This search looks for the pressure at which the mean nearest-neighbour distance of CsPbI3 (cubic perovskite) comes to 3.27 Å, to within 0.01 Å. PBEsol+D3 calculations, run in GPAW. The grid of settings is fixed at 0, 0.5, 1 and 2 GPa, so every run has to use one of these.

Starting at 0 GPa: 3.36 Å. As pressure usually brings the atoms closer together, a value that is too high calls for a step toward 0.5 GPa. That run gives 3.33 Å. Right direction, not far enough. Next run at 1 GPa: 3.31 Å. Straight-line estimate: 2.00 GPa. Next run at 2 GPa, the nearest available, returns 3.27 Å. The target is met within tolerance after four runs. No further runs.